Finding the pressure that gives WO3 (ReO3 type) a chosen lattice parameter a

The aim is to find the pressure at which WO3 (ReO3 type) has a lattice parameter a of 3.770 Å, within 0.004 Å. The runs use PBEsol in ABINIT 10.8.3. The possible settings are 0, 5, 10 and 20 GPa. Values between them were not calculated.

The first run, at 0 GPa, gives 3.795 Å. The last result was too high. In general, pressure usually shortens the lattice parameters. This led to 10 GPa as the next setting, with a result of 3.749 Å.

By a linear estimate, the target lies at about 5.4 GPa. The run is made at 5 GPa, the nearest possible setting. It yields 3.771 Å. At 5 GPa, the result of 3.771 Å meets the target of 3.770 Å. The search ends after three runs.